Which of 11 boron-doped crystals has a change in volume per atom of -3.69 %, within 0.20 %? We calculate the change in volume per atom for one candidate at a time with MACE-MPA-0 in MACE.

The table below summarizes what earlier calculations give for the distance to the site's neighbours of each candidate.

```
candidate   crystal structure                     defect  mean distance to neighbours (Å)
Hf2SnC               P6_3/mmc  B-doped, cell of 32 atoms                           2.3298
GaInN2                   P3m1  B-doped, cell of 36 atoms                           1.7016
InGaZnO4                  R3m  B-doped, cell of 28 atoms                           1.5380
ZnS               zinc blende  B-doped, cell of 54 atoms                           1.9859
Ru4Si3Ge                   R3  B-doped, cell of 32 atoms                           2.6972
GeO2                     Pbcn  B-doped, cell of 24 atoms                           1.8752
Zr2HfCN2                P-3m1  B-doped, cell of 24 atoms                           2.3361
SiC4                      R3m  B-doped, cell of 40 atoms                           1.8717
Zr3TaAl2C2               P3m1  B-doped, cell of 32 atoms                           2.3230
Si4SnC5                    Cm  B-doped, cell of 30 atoms                           1.9367
In2Si2O7                 C2/m  B-doped, cell of 44 atoms                           1.5035
```

Earlier work on boron-doped crystals suggests a helpful rule for them: where the distance to the site's neighbours is larger, the change in volume per atom is mostly larger as well. This guides the choice.

Our first calculation, for B-doped Zr2HfCN2, yields 1.09 %. With the result above the target, we try B-doped InGaZnO4, whose distance to the site's neighbours of 1.5380 Å is smaller. Its result is -3.72 %. This crystal fits the target of -3.69 %, which ends the search.